Target band gap: a search over crystals of two elements

We search 11 crystals of two elements for a band gap of 1.7 eV, within 0.1 eV. Each candidate is calculated in turn with PBE in PySCF. Before these calculations, all structures had been relaxed with LDA.

The mean atomic mass of each candidate is already known. It is listed below.

| candidate | structure | mean atomic mass (u) |
|---|---|---|
| SnO2 | rutile | 50 |
| MgO | zinc blende | 20 |
| ZrN | NiAs type | 53 |
| La2O3 | P-3m1 | 65 |
| MnIr | P4/mmm | 124 |
| W3Mo | Cmmm | 162 |
| BP | zinc blende | 21 |
| PtGe | Pnma | 134 |
| GdN | rock salt | 86 |
| In4S3 | Pnnm | 79 |
| EuGe2 | P6/mmm | 99 |

The choice is guided by earlier results for crystals of two elements. In these, the band gap is mostly smaller where the mean atomic mass is higher.

The search begins with La2O3. The calculated band gap is 3.8 eV. To bring the value down, a crystal with a higher mean atomic mass is chosen. This is MnIr (124 u), which gives 0.0 eV. Linear estimate: a mean atomic mass of about 98 u. Nearest candidate left: EuGe2, with 99 u. Result: 0.0 eV. The result falls short of the target. We move to In4S3, with a lower mean atomic mass of 79 u, and get 0.4 eV. The search ends without a match. Based on the results so far and the search rule, the wanted crystal should have a mean atomic mass between 65 u and 79 u. No untried candidate falls in that range. The closest result was for In4S3, at 0.4 eV.